Sought is a crystal among 10 crystals that contain silicon whose minimum direct gap lies within 0.200 eV of 3.354 eV. Calculations use LDA in SIESTA 5.4.2, one candidate after another. The crystal structures were relaxed beforehand with another method, PBEsol.

Known in advance is the mean atomic mass of every candidate:

```
candidate  structure  mean atomic mass (u)
HfSi2C3         P3m1                 45.12
Zr3SiO8         R-3m                 35.81
SiGeSn2O8       Cmm2                 38.84
ScInSi2O7         C2                 29.81
SiO2            Imma                 20.03
Y2Si2O7       P2_1/m                 31.45
SiO2          rutile                 20.03
HfSiN2O           Cc                 50.12
TiSiC2           R3m                 24.99
Y2Si2O7         C2/m                 31.45
```

Since earlier results for crystals that contain silicon mostly pair a higher mean atomic mass with a smaller minimum direct gap, this trend directs the search.

1. Starting with SiO2 (rutile), the result is 5.302 eV.
2. Above the target: a higher mean atomic mass is needed, and ScInSi2O7, at 29.81 u, gives 3.486 eV.

Match found. The search is complete after two runs.